Among 11 crystals of two elements, we are looking for one with a band gap of 5.33 eV, within 0.20 eV. We compute the band gap for one crystal after another, using MVS in VASP 6.6.1. These calculations use structures that were relaxed with a different method, r2SCAN.

The table below gives the mean atomic mass of each candidate, which we know in advance.

```
candidate             mean atomic mass (u)
In2Pd (antifluorite)                112.02
Ni3C (R-3c)                          47.02
Ga2Pd (antifluorite)                 81.96
Al2O3 (Cmc2_1)                       20.39
Si3N4 (P6_3/m)                       20.04
PbO (rock salt)                     111.60
MgTe (rock salt)                     75.95
SiO2 (P3_221)                        20.03
V7Cu (I4/mmm)                        52.52
HgTe (wurtzite)                     164.09
MgSe (zinc blende)                   51.64
```

We can use a trend from earlier results: among crystals of two elements, when the mean atomic mass goes up, the band gap mostly goes down. So when the band gap should be smaller, we pick a candidate whose mean atomic mass is higher.

1. We begin with V7Cu. The calculation gives 0.00 eV.
2. With the value below the target, SiO2 is tried next for its lower mean atomic mass of 20.03 u. The result is 7.11 eV.
3. A straight line through the two latest results crosses the target at a mean atomic mass of about 28.16 u. So we pick Al2O3, with 20.39 u, and get 5.42 eV.

That matches the target of 5.33 eV, and we can stop after three runs.